Calculations with PBE in VASP are used to determine the thickness of a hydrogen-capped film with (10-10) faces at which Ge (P6_3/mmc) attains a minimum direct gap of 1.003 eV, to within 0.050 eV. All structures had first been relaxed with PBEsol, and the present calculations were carried out on these relaxed structures. Only the settings 3.5, 6.9, 10.4 and 13.9 Å are open to calculation, which means that the value in question has to be located within this fixed set.

Starting at 13.9 Å, one obtains 0.535 eV.

Since the first run used a boundary setting and fell short of the target, there was no choice about the direction in which to proceed. The following run, with 6.9 Å, gave 0.994 eV.

With this value inside the tolerance, the search comes to an end.